We look for a crystal with an ionisation energy of 6.843 eV, within 0.100 eV, among 12 films with (100) faces. Candidates are calculated one at a time with PBEsol, using VASP 6.6.1. The crystal structures had been relaxed with PBE before these calculations were run.

From earlier calculations, the band gap is already known for each candidate. The values are as follows.

```
candidate,crystal structure,film,band gap (eV)
ZnSO4(100),I-4,5.0 Å,4.2
Mg2SiSnN4(100),I-4,4.7 Å,0.7
Na3HF2(100),C2/m,10.0 Å,3.6
Al3B2P5(100),Imm2,7.2 Å,0.9
TiO2(100),C2/m,11.8 Å,2.8
ZrHfO4(100),I-4m2,8.0 Å,3.9
As2Te3(100),C2/m,7.0 Å,0.5
SrHfO3(100),I4/mcm,11.6 Å,3.8
HfO2(100),P4_2/nmc,12.6 Å,3.5
Sr2HfTiO6(100),I4/m,11.3 Å,2.9
LaVO4(100),I4_1/amd,11.3 Å,2.8
Si3Ge2Sn(100),Imm2,"6.1 Å, H-capped",1.0
```

The selection is guided by a trend seen in earlier results for films with (100) faces: a larger band gap mostly comes with a higher ionisation energy.

Starting with Na3HF2(100), the calculated ionisation energy is 4.471 eV.

Since the value is too low, the next choice is ZnSO4(100), with a larger band gap of 4.2 eV. The result is 8.249 eV.

A linear estimate puts the target at a band gap of about 4.0 eV. Of the remaining crystals, ZrHfO4(100) comes closest with 3.9 eV, and its calculation gives 6.779 eV.

This crystal meets the requirement, and the search ends here.